**The mean nearest-neighbour distance of CoNi3Si8 (Cmmm) as a function of biaxial strain in the (001) plane**

Calculations with MACE-MPA-0 in MACE 0.3.16 are used to answer one question: at which biaxial strain in the (001) plane does CoNi3Si8 (Cmmm) reach a mean nearest-neighbour distance of 2.3376 Å, within 0.0010 Å? Runs can only be made at 0, +1, +2 and +3 %.

At 0 %, the starting point, the value comes out as 2.3274 Å. Here the result is too low. Since stretching a crystal usually moves its atoms apart, we can tell where to look rather than guess. The next run uses +1 %, and it yields 2.3377 Å.

That is close enough to 2.3376 Å, and we can stop here. For exactly 2.3376 Å, interpolation between the runs suggests a setting of about +0.99 %.